A target formation energy among crystals that contain sulfur

The task was to identify, among 8 crystals that contain sulfur, a crystal with a formation energy of -1.085 eV/atom ± 0.020 eV/atom. I calculated candidates one by one using PBE+D3(BJ) in GPAW 26.7.0. The volume per atom of each candidate is known from earlier calculations and is listed below.

```
candidate   structure  volume per atom (Å³)
ReWSn2S8         P3m1                 19.54
Ga4Te3Se2S         Cm                 23.90
SnS2            Fd-3m                 23.02
VMo2Se3S3        P3m1                 18.08
SiSnS4           P3m1                 20.14
WMoTe2S2         P3m1                 20.24
NbReSeS3         P3m1                 18.40
TaMoS4             Cm                 17.77
```

Earlier results for crystals that contain sulfur show that those with a larger volume per atom mostly have a higher formation energy. I use this to guide the choice.

I began with ReWSn2S8, whose formation energy I calculated as -0.391 eV/atom. To bring the value down, I picked TaMoS4, with a smaller volume per atom (17.77 Å³), and got -1.097 eV/atom. This crystal is the one I was looking for.